We search 11 crystals that contain calcium for one with a formation energy of -0.9337 eV/atom (to within 0.0900 eV/atom), calculating candidates one by one with MACE-MPA-0 in MACE 0.3.16. Earlier calculations give the volume per atom of each candidate, listed below.

```json
[
  {"candidate": "CaMg2", "structure": "P6_3/mmc", "volume per atom (Å³)": 28.375},
  {"candidate": "CaLiLaHf3O9", "structure": "P3m1", "volume per atom (Å³)": 14.076},
  {"candidate": "Ca2Pb2BiSbS", "structure": "I4mm", "volume per atom (Å³)": 33.092},
  {"candidate": "Ca2Mg4Bi3As", "structure": "Cm", "volume per atom (Å³)": 28.871},
  {"candidate": "Sr2CaOsO6", "structure": "Fm-3m", "volume per atom (Å³)": 14.362},
  {"candidate": "CaWS4", "structure": "I4_1/a", "volume per atom (Å³)": 24.404},
  {"candidate": "SrCaZrSnO6", "structure": "F-43m", "volume per atom (Å³)": 14.093},
  {"candidate": "KCaZrNbO6", "structure": "F-43m", "volume per atom (Å³)": 13.875},
  {"candidate": "BaCa2P2", "structure": "Cmc2_1", "volume per atom (Å³)": 29.069},
  {"candidate": "CaZrRu2O6", "structure": "R32", "volume per atom (Å³)": 11.281},
  {"candidate": "CaAlGaTe4", "structure": "I222", "volume per atom (Å³)": 32.621}
]
```

We are guided by a trend from earlier results for crystals that contain calcium: a larger volume per atom mostly comes with a higher formation energy.

The first result, for Sr2CaOsO6, is -2.3830 eV/atom.

Since the value falls short, we try CaMg2, whose volume per atom is larger at 28.375 Å³. It gives -0.1154 eV/atom.

A straight line through the last two results puts the target at a volume per atom of about 23.318 Å³. The closest remaining candidate is CaWS4 (24.404 Å³), which gives -0.9049 eV/atom.

This crystal fits the search, and no further candidates need to be checked.